Which pressure gives WPI (P-6m2) a lattice parameter c of 12.065 Å, to a tolerance of 0.010 Å? Runs with PBE+D3(BJ) in GPAW 26.7.0 settle the question. The available runs are limited to the settings 0, 2, 4 and 8 GPa.

A first run at 8 GPa gives 11.951 Å. The search has so far produced a value that is too low. Because pressure usually shortens the lattice parameters, it proceeds to 4 GPa, where the result is 12.064 Å. The result meets the target within the tolerance, and the search stops here, after two runs.